Calculations with PBEsol in the unnamed plane-wave code were run to find the share of I replaced by Br that brings the formation energy of Cs2GePbI6 (Fm-3m) to -1.2921 eV/atom, within 0.0100 eV/atom. Calculations can only be run at 0, 33.3, 66.7, 83.3 and 100 %.

The search begins at 33.3 %, which gives -1.1737 eV/atom. The result exceeds the target. To find which way to move, a second run is made at 0 %, with -1.1006 eV/atom. A straight line through the last two runs reaches the target at about 87 %. The nearest available setting is 83.3 %, which gives -1.2893 eV/atom. Since the result falls within the tolerance of the target, the search ends.